## Selection among crystals that contain zinc of a crystal with a prescribed band gap

It is asked which of 10 crystals that contain zinc has a band gap of 1.07 eV, within 0.10 eV. The band gap is calculated with PBEsol in the unnamed plane-wave code for one candidate at a time.

The following table gives the mean atomic mass of the candidates, which is available before any calculation is made.

| candidate | mean atomic mass (u) |
|---|---|
| CaZnF4 (I4_1/a) | 30.2 |
| TaZn2N3 (Cmc2_1) | 59.0 |
| ZnF2 (Pnnm) | 34.5 |
| Zn3Cu (P4/mmm) | 64.9 |
| SrZnIn3 (I4mm) | 99.5 |
| Ba3ZnN2O (P4/mmm) | 74.5 |
| ZnO (Pm-3n) | 40.7 |
| ZnCu (Pmma) | 64.5 |
| ZnCu2GeS4 (I-42m) | 49.2 |
| Ca2ZnN2 (I4/mmm) | 34.7 |

For crystals that contain zinc, a higher mean atomic mass has mostly been found to go with a smaller band gap in earlier results, and the choice of the next candidate is guided accordingly. The search begins with Ba3ZnN2O, and its band gap is found to be 0.33 eV. Since the value falls short of the target, a candidate with a lower mean atomic mass is chosen, namely Zn3Cu (64.9 u). The calculation yields 0.00 eV. The calculation for Zn3Cu leads away from the target, contrary to the rule of thumb. Other factors besides the mean atomic mass must be involved, and the search is resumed. Since the value falls short of the target, a candidate with a lower mean atomic mass is chosen, namely ZnCu2GeS4 (49.2 u). The calculation yields 0.40 eV. The value is too low. The next candidate is therefore ZnO, whose mean atomic mass is lower, at 40.7 u, and for which 1.02 eV is obtained. The result lies within the tolerance of the target, so this is the crystal that was looked for, and the search is concluded after four runs.